Calculations with GPAW, using r2SCAN+D3(BJ), are performed candidate by candidate in order to find which of 9 films with (11-20) faces has an electron affinity of 4.939 eV, within 0.050 eV. The calculations start from structures that had been relaxed with PBE. The band gap of every candidate is already known from previous calculations. The values are as follows.

```
candidate	crystal structure	film	band gap (eV)
LiGaSe2(11-20)	R3m	12.2 Å	1.276
AlB2AsP2(11-20)	P3m1	3.5 Å	1.796
GaInAs2(11-20)	P3m1	4.2 Å	2.034
GaAlN2(11-20)	P3m1	4.8 Å	1.939
Ga4BiSbP2(11-20)	–	8 Å, Bi at the surface	1.202
InN(11-20)	wurtzite	9.0 Å	0.557
ZnCdTe2(11-20)	R3m	9.0 Å	1.949
Al5Ga5As6P4(11-20)	–	10 Å, P at the surface	1.153
Ga2S3(11-20)	R-3c	6.2 Å	1.554
```

The choice is guided by earlier results for films with (11-20) faces, in which the electron affinity is mostly smaller where the band gap is larger.

For GaInAs2(11-20), the first crystal calculated, the electron affinity is 3.641 eV. To raise the result, a candidate with a smaller band gap is needed, and Al5Ga5As6P4(11-20) (1.153 eV) is calculated next, giving 4.392 eV. The next candidate, InN(11-20), has a smaller band gap, namely 0.557 eV, since the last result was too low. Its value is 4.937 eV. This crystal therefore meets the requirement, and the search is complete.